The question is which share of Se replaced by Te brings the mean nearest-neighbour distance of Cd4SeS3 (P3m1) to 2.602 Å, within 0.001 Å. Calculations with PET-OMat-S in UPET 0.3.1 answer it. Runs are available only at 0, 33.3, 66.7 and 100 %.

The first run, at 0 %, gives 2.583 Å. The first run used the setting at one end of the range, and its value came out too low. That leaves only the settings on one side, so 66.7 % is tried next. It gives 2.596 Å.

By a linear estimate the target lies at about 97 %. The next run is at the nearest available setting, 100 %: 2.601 Å. This meets the target of 2.602 Å within tolerance, so no further runs are needed.